Calculations with SIESTA at the PBE level are applied to 8 films that contain tellurium, one at a time, to find a crystal whose electron affinity is 2.678 eV within 0.050 eV. Structural relaxation preceded the calculations and was performed with LDA. As a starting point, the band gap of every candidate is available from earlier calculations, and these values are given in the following table.

```
candidate          crystal structure   film  band gap (eV)
Sb4Te5Se(110)                   C2/m  7.1 Å            0.5
ZnHgTeSe(11-20)                  R3m  8.5 Å            1.5
ZnTe(110)                zinc blende  8.5 Å            2.4
Zn2CdHg2Te5(010)                  Cm  4.4 Å            2.2
Pt2TeSeS2(010)                    Cm  3.8 Å            0.5
Ge2SnTe2Se(11-20)               P3m1  8.3 Å            0.6
MgCdTe2(11-20)                  P3m1  4.5 Å            3.0
Ga2GeTe(11-20)                   R3m  4.2 Å            1.2
```

Since earlier results for films that contain tellurium show that those with a larger band gap mostly have a smaller electron affinity, the band gap of each candidate offered a guide to where its electron affinity would lie.

Zn2CdHg2Te5(010) is taken as the first candidate and yields 2.834 eV. The value lies above the target, which points to a candidate whose band gap is larger. For ZnTe(110), with 2.4 eV, the result is 2.669 eV. This value matches the target of 2.678 eV within the tolerance, so this crystal is the one sought.